The formation energy of crystals of four elements: looking for a match

Calculations with PBEsol in VASP 6.6.1 are used to identify which of 11 crystals of four elements reaches a formation energy of -3.048 eV/atom, within 0.100 eV/atom. The candidates are treated one at a time. Earlier calculations provide the mean nearest-neighbour distance of each candidate, as listed below.

```
candidate    structure  mean nearest-neighbour distance (Å)
AlGaIn2Sb4        Pmm2                                2.707
VNiSiGe             Pm                                2.350
Zr2HfMoF12        R-3m                                2.023
InCu2Au2Bi        I4mm                                2.678
MgHg2SeS2         P3m1                                2.532
Ba6SiSnO10       I-42m                                2.185
AlInAg2Se4        P2_1                                2.459
MnFe2Ni5Pt4       Pmm2                                2.536
YSc4Al3N8           Pm                                2.141
TiSnPb2O6         P4mm                                2.049
Ba2CeRuO6        Fm-3m                                2.199
```

Earlier results for crystals of four elements show that those with a larger mean nearest-neighbour distance mostly also have a higher formation energy, and this guides the choice among the candidates.

The first calculation, for MnFe2Ni5Pt4, yields -0.174 eV/atom. Since the value is too high, the next candidate should have a smaller mean nearest-neighbour distance. Zr2HfMoF12, with 2.023 Å, gives -3.044 eV/atom. With this value close to -3.048 eV/atom, the search has found its crystal after two runs.